A target density among crystals that contain lanthanum

This exercise looks for a density of 8.205 g/cm³, within 0.100 g/cm³, among 14 crystals that contain lanthanum. Candidates are run one after the other with PBEsol in VASP.

The following table gives the known mean atomic mass for each candidate.

```
candidate,mean atomic mass (u)
LaSc2BiO6 (R3),53.38
La2CrFeO6 (R-3),48.17
SrLaPd4As4 (C2/m),95.19
La2SbP (P4/mmm),107.64
BaLaAg4 (F-43m),117.95
LaAlO3 (P-3m1),42.78
La2Al6CuAu (P4mm),70.02
CaLa2TiO6 (R-3),46.18
LaRh2Ge2 (I4/mmm),98.00
La5AsN4 (C2/m),82.55
LaY5Ta2O14 (C2/m),53.15
LaRhGe3 (I4mm),91.94
La3Ir2 (R-3),160.23
La4AsP3 (Pm-3m),90.44
```

For crystals that contain lanthanum, earlier results link a higher mean atomic mass to a higher density in most cases. The choice of candidates follows this rule.

The search begins with LaRhGe3, which gives 7.875 g/cm³. The result falls short of the target. We pick a crystal with a higher mean atomic mass, LaRh2Ge2 at 98.00 u, and obtain 8.941 g/cm³. We need a lower value and therefore a lower mean atomic mass. The next candidate, SrLaPd4As4 (95.19 u), yields 8.228 g/cm³. The result matches the target of 8.205 g/cm³, so this is the crystal sought. The search ends after three runs.